## Finding the strain along [0001] under uniaxial stress at which K2PdC2 (P-3m1) attains a chosen band gap

This section concerns the strain along [0001] under uniaxial stress needed for the band gap of K2PdC2 (P-3m1) to reach 1.444 eV, within a tolerance of 0.010 eV. I ran vdW-DF-cx calculations in SIESTA 5.4.2 at successive settings. Calculations can be carried out only at the following settings: -1.2, 0, +1.2 and +2.4 %.

I began at 0 % and obtained 1.520 eV.
With the result above the target and no direction yet known, I tried -1.2 % next, which gave 1.451 eV.
The result agrees with the target within the tolerance, and the search was complete after two runs.